## Finding the share of N replaced by C that gives Hf2Ti2NbN5 (Imm2) a target density of states near the Fermi level

Which share of N replaced by C brings the density of states near the Fermi level of Hf2Ti2NbN5 (Imm2) to 0.297 states/eV per atom, within 0.010 states/eV per atom? The answer is sought with r2SCAN in the unnamed plane-wave code. Calculations are available only at the following settings: 0, 40, 60, 80 and 100 %.

At 100 %, the result is 0.198 states/eV per atom. Starting at an extreme setting gave a value below the target. The remaining candidates therefore all lie on one side, and 60 % is tried next. The result is 0.297 states/eV per atom. That falls within the tolerance, which ends the search. It took two runs in total.